### Finding a crystal with a chosen band gap among crystals of space group C2

There are 12 crystals of space group C2 to choose from. We look for one with a band gap of 0.799 eV, within 0.090 eV. The band gap is calculated with PBEsol in VASP, one candidate at a time. The table below lists the candidates with their known mean atomic mass.

| candidate | mean atomic mass (u) |
|---|---|
| Zr4Si7Ge | 52.8 |
| GaAlN2 | 31.2 |
| Ge7Pb5 | 128.7 |
| AuPtSn6Bi2 | 152.2 |
| Zr2Zn2CuAg3Se8 | 83.3 |
| TiNbN2 | 42.2 |
| Al5As2P3 | 37.8 |
| Cu5Au3O4 | 81.1 |
| Mg3Zn2HgO6 | 41.7 |
| ScIn3Si4O14 | 33.0 |
| MgZn2Cd3S6 | 57.1 |
| GaSbTe2Se | 105.1 |

Earlier data on crystals of space group C2 help here. In these, the band gap is mostly smaller where the mean atomic mass is higher. This tells us which candidate to try.

1. First comes GaAlN2. The calculated band gap is 2.182 eV.
2. The last result is too high. We therefore try Zr2Zn2CuAg3Se8, whose mean atomic mass of 83.3 u is higher. This gives 0.782 eV.

The result is close enough to the target. This crystal is the answer.